# The share of Ge replaced by C required for a target density of states near the Fermi level of Si3Ge2 (Cm)

The task is to find the share of Ge replaced by C at which Si3Ge2 (Cm) has a density of states near the Fermi level of 0.128 states/eV per atom, within 0.008 states/eV per atom, using PBEsol in VASP. Calculations are available only at the following settings: 25, 50, 75 and 100 %.

A first run is made at 50 %. It gives 0.088 states/eV per atom. This is too low, and one run does not show which way to go. A second run at 100 % gives 0.206 states/eV per atom.

The last two runs, joined by a straight line, meet the target at about 67 %. The run at 75 %, the nearest available, gives 0.127 states/eV per atom. This is within the tolerance, which ends the search after three runs.